For ZrTiSi4 (F222), we look for the biaxial strain in the (001) plane that brings the density to 4.433 g/cm³, within 0.009 g/cm³. Each setting is calculated with PET-OMAD-S, using UPET. Only the following settings can be run: 0, +0.8, +1.6 and +2.4 %.

The first run, at 0 %, gives 4.613 g/cm³.
The value so far is too high. Since stretching a crystal usually lowers its density, the next setting should lie on the side that corrects this, so the next run uses +0.8 %. It gives 4.554 g/cm³.
A straight line through the last two runs reaches the target at about +2.44 %. The nearest available setting is +2.4 %, which gives 4.438 g/cm³.
The result falls within the tolerance. No further runs are needed.